The question was which of 11 crystals of space group Pm that contain selenium came to a lattice parameter b of 4.14 Å, within 0.03 Å. Candidates were calculated one after the other with LDA in CP2K 2026.2.

The mean atomic mass of each candidate was already known:

| candidate | mean atomic mass (u) |
|---|---|
| ZnSnTeSe | 98 |
| Bi2Sb2Te2SeS3 | 109 |
| Cd6Sn2TeSe7 | 100 |
| Sn6Te2Se3S | 103 |
| GeSnSe2S2 | 69 |
| ZnCd2HgSe4 | 101 |
| Ga8Se7S | 71 |
| In8Se7S | 94 |
| Mg2Hg2Te3Se | 114 |
| Al8Se7S | 50 |
| Cd4Te2SeS | 102 |

For crystals of space group Pm that contain selenium, earlier results showed mean atomic mass and lattice parameter b rising together: where the mean atomic mass was higher, the lattice parameter b was mostly larger as well. The candidates were chosen accordingly.

Run 1 was on Ga8Se7S. The lattice parameter b came to 3.71 Å.

Too low, so a crystal with a higher mean atomic mass was taken next: ZnCd2HgSe4 (mean atomic mass 101 u). It gave 4.18 Å.

A linear estimate gave a mean atomic mass of about 98 u for the target. Among the remaining crystals, ZnSnTeSe (98 u) came nearest. It gave 4.15 Å.

That matched the target of 4.14 Å within the tolerance, and the search among crystals stopped here.